### Tuning the volume per atom of TaC (rock salt) by strain along [001] under uniaxial stress

Using VASP 6.6.1 with PBE, runs at several values of the strain along [001] under uniaxial stress are made until the volume per atom of TaC (rock salt) is within 0.010 Å³ of 11.509 Å³. Runs are available only at the following settings: 0, +1.2, +2.4 and +3.6 %.

A first run at 0 % yields 11.231 Å³.
At this point the value is too low. We know that stretching a crystal usually gives it more volume. Following that, the next choice is +1.2 %, and the result is 11.315 Å³.
A straight line through the last two runs reaches the target at about +4.0 %. The nearest available setting is +3.6 %, which gives 11.514 Å³.
That is within the tolerance, so the search ends here.